### Electron affinity of K3SbS4 (I-43m) as a function of thickness of a film with (001) faces

The thickness of a film with (001) faces at which the electron affinity of K3SbS4 (I-43m) equals 3.677 eV, to within 0.006 eV, is found by calculations in VASP 6.6.1 with PBEsol. The calculations are restricted to the settings 7.7, 11.5, 15.3 and 19.2 Å.

A first calculation at 19.2 Å returns 3.707 eV.

The first run used a setting at one end of the range, and its value was too high. Only settings on one side remain, so the next run uses 15.3 Å. It gives 3.679 eV. The result lies within the tolerance, and the search stops here, after two runs.